We want to find, among 11 crystals of space group Cm, one whose band gap is 3.847 eV to within 0.200 eV. Each candidate is calculated in turn with HSEsol in VASP. The crystal structures used here had been relaxed beforehand with PBE. Below, each candidate is shown with its mean atomic mass, known beforehand.

```
candidate    mean atomic mass (u)
Ba4Cu2S3O3                  68.38
Si7Ge4Sn3                   60.23
HfTi2GeO8                   39.57
AlGa3As2P2                  55.99
Pt2Pb3SeS4                 121.90
Y2HfTiO7                    46.92
Zn3Be2Te3S2                 66.11
AlIn4AuAs5P                 90.73
Al3InSb2P2                  62.65
Ti3GeO8                     28.69
Ge2BiSbTe5                 123.78
```

To pick candidates, we rely on what earlier results for crystals of space group Cm show: those with a higher mean atomic mass mostly have a smaller band gap. Starting with AlGa3As2P2, the band gap is 1.823 eV. Below target. A candidate with a lower mean atomic mass is taken: Ti3GeO8, mean atomic mass = 28.69 u, giving 4.210 eV. A straight line through the last two results puts the target at a mean atomic mass of about 32.84 u. Of the remaining candidates, HfTi2GeO8 comes nearest with 39.57 u, and it gives 3.914 eV. Since the result agrees with the target value, 3.847 eV, within the tolerance, this is the crystal we wanted.